This search goes through 9 crystals of space group Cmmm that contain oxygen to find a transverse speed of sound of 4.749 km/s within 0.060 km/s. The calculations use PBE in VASP 6.6.1, one candidate at a time.

For all candidates, the mean atomic mass is known in advance, as listed below.

```
candidate  mean atomic mass (u)
SnTeO4                     51.7
HfSnO4                     60.2
WMo2O9                     43.3
HfGeO4                     52.5
HfSiO4                     45.1
LuNbO4                     55.3
Ir2RuWO8                   66.4
HfTeO4                     61.7
NbAlO4                     30.6
```

We rely on a trend found in earlier results for crystals of space group Cmmm that contain oxygen. A higher mean atomic mass there mostly comes with a lower transverse speed of sound. This trend informs which candidate to try.

The first candidate is HfGeO4, with a transverse speed of sound of 3.773 km/s.

Since the value is too low, WMo2O9 is taken next for its lower mean atomic mass of 43.3 u. The result is 4.725 km/s.

The crystal therefore meets the target. No further candidates were examined.